### On the pressure at which Al3AsP2 (P3m1) attains a set lattice parameter c

For Al3AsP2 (P3m1), the pressure is varied until the lattice parameter c equals 9.590 Å within 0.008 Å. All runs use optB88-vdW in CP2K. Calculations are possible at 0, 1, 2 and 4 GPa and at no other setting.

A first run at 0 GPa gives 9.649 Å. So far the result is too high. It is known that pressure usually shortens the lattice parameters. The next setting was therefore 2 GPa, which gave 9.570 Å. The target is enclosed by the runs at 0 GPa and 2 GPa, so 1 GPa is run next and gives 9.608 Å. No available setting satisfies the tolerance. 1 GPa and 2 GPa are neighbours whose results enclose 9.590 Å, but neither is close enough. 1 GPa is the closest, with 9.608 Å. Linear interpolation between them gives about 1.5 GPa.

The runs are collected in the following table, in the order in which they were carried out.

```
pressure (GPa)  c (Å)
0               9.649
2               9.570
1               9.608
```